## Screening of films that contain germanium for a specified ionisation energy

To find which of 12 films that contain germanium reaches an ionisation energy of 4.47 eV to within 0.07 eV, candidates were calculated in turn using PBEsol as implemented in GPAW 26.7.0.

For each candidate, the band gap had already been calculated. These values are as follows.

```
candidate	crystal structure	film	band gap (eV)
Ge3Sn(11-20)	R3m	6.3 Å, H-capped	0.989
SiGe2Br(001)	–	10 Å, H-capped, Br at the surface	0.636
Si5Ge(100)	I-4m2	5.8 Å, H-capped	1.370
SiGe3(110)	C2/m	11.4 Å, H-capped	0.951
Mg4SiGe(11-20)	R-3m	9.0 Å	0.443
SiGe(110)	zinc blende	13.8 Å, H-capped	0.820
ZrSiGe2O8(010)	Cmmm	9.6 Å	1.692
SiGe5(100)	I-4m2	4.0 Å, H-capped	1.875
GeTe(11-20)	R3m	8.3 Å	0.521
HfGeO4(101)	I4_1/a	8.8 Å	3.320
Si3GeBr(010)	–	13 Å, H-capped, Br at the surface	0.370
MgGeP2(110)	I-42d	4.1 Å	1.338
```

The choice was guided by earlier results for films that contain germanium, in which a larger band gap usually accompanied a higher ionisation energy.

1. For Si5Ge(100), the first crystal calculated, the ionisation energy is 4.77 eV.
2. This is too high, so a crystal with a smaller band gap is taken next: SiGe3(110), with a band gap of 0.951 eV. It gives 4.47 eV.

Its result meets the target of 4.47 eV within the tolerance, which identifies it as the crystal sought.